Which of 10 crystals that contain gallium has a volume per atom of 11.26 Å³, within 0.60 Å³? Candidates are calculated one after another with PBEsol+D3(BJ)-ATM in the unnamed plane-wave code.

Each candidate is listed below together with its known mean atomic mass.

```
candidate           mean atomic mass (u)
GaN (zinc blende)                   41.9
Al4GaAs4P (R3m)                     50.8
Ga2In2SbP3 (Cmm2)                   73.0
GaIn3SbP3 (R3m)                     78.6
GaAl3N4 (P-43m)                     25.8
GaInSe2 (P-6m2)                     85.6
Ga3AsP2 (P3m1)                      57.7
AlGaIn2S6 (P-6m2)                   51.9
GaInS2 (P-6m2)                      62.2
AlGaIn2Se6 (P-6m2)                  80.0
```

The choice is guided by a trend seen in earlier results for crystals that contain gallium: the mean atomic mass and the volume per atom mostly rise together. For GaIn3SbP3, the first candidate, the volume per atom comes out as 25.37 Å³. The result is too high. GaN, whose mean atomic mass is lower at 41.9 u, follows and gives 11.22 Å³. A value of 11.22 Å³ is obtained for GaN, meeting the target of 11.26 Å³. Two runs were needed in total.